### In2Au2S3O3 (C2): choosing the biaxial strain in the (100) plane to reach a target minimum direct gap

This section describes a search: at which biaxial strain in the (100) plane does the minimum direct gap of In2Au2S3O3 (C2) come to 0.79 eV, within 0.02 eV? The calculations were done with PBEsol, using Quantum ESPRESSO 7.5. For this question the available settings are -2, -1, 0, +1 and +2 %. Intermediate values cannot be run.

We start at +2 % and obtain 0.69 eV. Because the first run already sat at the end of the range and came out too low, every remaining setting lies on one side of it. We therefore continued with +1 % and obtained 0.79 eV. With this result inside the tolerance, the search is complete. It took two runs in total.